### Screening crystals that contain rubidium for a target bulk modulus

Which of 15 crystals that contain rubidium has a bulk modulus of 18.1 GPa, within 3.0 GPa? The bulk modulus is calculated with PET-OMAD-S in UPET 0.3.1 for one candidate at a time. Volume per atom from earlier calculations, by candidate:

| candidate | structure | volume per atom (Å³) |
|---|---|---|
| Rb2NbVO6 | Fm-3m | 12.13 |
| RbGaSbH | P3m1 | 25.67 |
| Rb2NaRhF6 | Fm-3m | 15.28 |
| RbZnF3 | cubic perovskite | 13.86 |
| RbN3 | P4/mmm | 19.21 |
| RbAg3Cl4 | Pm-3m | 23.48 |
| CsRbTiI3Br3 | C2 | 36.38 |
| RbIn3Se2 | P6/mmm | 28.68 |
| Rb2PdC2 | P-3m1 | 25.77 |
| RbCl | CsCl type | 29.36 |
| RbI | CsCl type | 41.24 |
| RbLiS | P4/nmm | 22.85 |
| RbInTe2 | I4/mcm | 35.22 |
| RbMgF3 | cubic perovskite | 13.39 |
| RbScSe2 | R-3m | 26.64 |

Guide for the choice: in earlier results on crystals that contain rubidium, those with a larger volume per atom mostly had a lower bulk modulus.

1. RbZnF3 is calculated first: 77.8 GPa.
2. Above target. RbScSe2, whose volume per atom is larger at 26.64 Å³, gives 42.1 GPa.
3. From a straight line through the last two points, the target corresponds to a volume per atom of about 35.23 Å³. RbInTe2, at 35.22 Å³, comes nearest among those left and yields 14.1 GPa.
4. That is too low. Next comes a crystal with a smaller volume per atom: RbCl, at 29.36 Å³. It gives 19.8 GPa.

This crystal satisfies the search for 18.1 GPa. Total: four runs.